Task: find the share of Ge replaced by C that gave SiGe (zinc blende) a Young's modulus of 304 GPa, to within 10 GPa. The calculations were done with PET-MAD-S 1.6 in UPET 0.3.1. Only 0, 25, 50, 75 and 100 % were open to calculation, so the answer had to be chosen from among these values.

A first run was made at 50 %. It gave 185 GPa.

Too low, but one run alone did not reveal which way to move. A run at 100 % followed and gave 403 GPa.

The linear estimate from the last two runs was about 77 %. The closest setting available was 75 %, and it gave 309 GPa.

With the result inside the tolerance around the target of 304 GPa, the search finished after three runs.